The task is to find, among 13 crystals that contain magnesium, a crystal whose minimum direct gap lies within 0.10 eV of 4.75 eV. Candidates are calculated one after the other with LDA in SIESTA 5.4.2. Before these calculations, the structures were relaxed with PBEsol.

Each candidate's mean atomic mass is known beforehand and is shown in the following table.

| candidate | structure | mean atomic mass (u) |
|---|---|---|
| MgZnGe2O6 | R3 | 33 |
| MgSe2O5 | C2/c | 33 |
| MgGeO3 | R-3 | 29 |
| MgSe | wurtzite | 52 |
| Mg6SO5 | P2/m | 21 |
| MgPb3Te2Se2 | P3m1 | 132 |
| Mg4ZnO5 | Immm | 24 |
| MgIn2S4 | spinel | 55 |
| Mg2SiGeO6 | R3 | 25 |
| MgScGaO4 | Imma | 29 |
| MgZnIn4O8 | F-43m | 48 |
| Mg2Al3GaO8 | Cm | 23 |
| MgAl2O4 | Imma | 20 |

Since earlier results for crystals that contain magnesium show that those with a higher mean atomic mass mostly have a smaller minimum direct gap, the mean atomic mass of each candidate offered a guide to where its minimum direct gap would lie. The first candidate is MgZnIn4O8, and its minimum direct gap comes out as 1.56 eV. This is below the target, and MgAl2O4 is chosen next for its lower mean atomic mass of 20 u. It yields 4.67 eV. The crystal therefore meets the condition, and no further candidates need to be checked.